The mean nearest-neighbour distance of VCrTe4 (P2/m) is to reach 2.7006 Å, within 0.0010 Å, by a suitable choice of shear strain between [010] and [001]. Calculations with vdW-DF-cx in SIESTA find it. Only the settings 0, +1.8, +3.6 and +5.4 % can be used for runs.

Start at +1.8 %: the result is 2.7036 Å.

The value is above the target, but one point gives no direction. A second run at +3.6 % gives 2.6985 Å.

Between +1.8 % and +3.6 % the result passes 2.7006 Å, but no available setting lies within the tolerance. Best: +3.6 %, giving 2.6985 Å. A straight line through the two results gives about +2.9 % for 2.7006 Å.